### A maximum zone-centre phonon frequency without LO shift target and a screen of crystals of space group Imm2

The question is which of 9 crystals of space group Imm2 has a maximum zone-centre phonon frequency without LO shift of 350.22 cm⁻¹, within 10.00 cm⁻¹. The maximum zone-centre phonon frequency without LO shift is calculated with PBEsol in VASP 6.6.1, one candidate at a time. Earlier calculations give the bulk modulus of every candidate, listed below.

| candidate | bulk modulus (GPa) |
|---|---|
| Ga5As4P | 72.23 |
| LuScInN3 | 189.74 |
| Al2InP2N | 99.93 |
| MgHg2S3 | 59.11 |
| Ta2AsP | 205.09 |
| Zn5TeSe3S | 64.48 |
| CdHg4S5 | 60.41 |
| Al3In2AsP4 | 75.59 |
| MgHg2Te2S | 44.29 |

Earlier results for crystals of space group Imm2 show that those with a higher bulk modulus mostly have a higher maximum zone-centre phonon frequency without LO shift, which helps guide the choice. Starting with MgHg2Te2S, the result is 322.84 cm⁻¹. To bring the value up, MgHg2S3 is next, as its bulk modulus is higher (59.11 GPa). The result is 345.60 cm⁻¹. Close enough: this is the crystal that was wanted.